This section describes a search among 12 crystals that contain indium for one whose formation energy equals -0.8944 eV/atom, within 0.0600 eV/atom. Each candidate is calculated individually with PBEsol in SIESTA.

The known values of mean atomic mass for the candidates are given below.

| candidate | structure | mean atomic mass (u) |
|---|---|---|
| InAgO | C2/c | 79.56 |
| Y2AlInN4 | P3m1 | 46.96 |
| ScAl4Ga2InP8 | Pm | 40.93 |
| In3Cu3Sn2 | Pmm2 | 96.56 |
| In2Cu2Bi | P3m1 | 113.14 |
| InNiAg | P6_3/mmc | 93.79 |
| In4SbAs3 | P-43m | 100.73 |
| InAlSb2 | R3m | 96.33 |
| YGaInN3 | Cm | 52.58 |
| YAl2InO6 | P-3m1 | 35.37 |
| Al2InAs2P | Imm2 | 58.27 |
| AlIn3Sb2P2 | R3m | 84.61 |

In earlier results for crystals that contain indium, those with a higher mean atomic mass have mostly shown a higher formation energy. The search makes use of this relation when selecting candidates.

The first candidate is InAlSb2, whose formation energy comes out as -0.0935 eV/atom. The target has been exceeded, which calls for a lower mean atomic mass. The next candidate is InAgO, with 79.56 u, and the result is -0.3214 eV/atom. From the last two results, a linear estimate indicates a mean atomic mass of approximately 37.40 u. The next candidate is therefore YAl2InO6 (35.37 u), with the result -2.8616 eV/atom. Being below the target, this result points to a crystal with a higher mean atomic mass. Al2InAs2P, whose mean atomic mass is 58.27 u, gives -0.3771 eV/atom. A straight line through the last two results places the target at a mean atomic mass of about 53.50 u. Of the remaining candidates, YGaInN3 comes closest, at 52.58 u, and gives -0.8552 eV/atom. With this result the search is complete after five runs. The crystal matches -0.8944 eV/atom within the tolerance.